At which pressure does the lattice parameter a of HfTaC2 (P4/mmm) reach 3.188 Å, within 0.003 Å? PBE calculations in VASP 6.6.1 answer this. Calculations are available only at the following settings: 0, 5, 10, 15 and 20 GPa.

The first run, at 15 GPa, gives 3.174 Å. Because pressure usually shortens the lattice parameters and the value so far is too low, 5 GPa is the setting to try next. It gives 3.207 Å.

Drawing a straight line through the last two results puts the target near 10.8 GPa. At 10 GPa, the nearest setting, the value is 3.190 Å. The result meets the target of 3.188 Å within the tolerance, so no further run is needed. The search took three runs.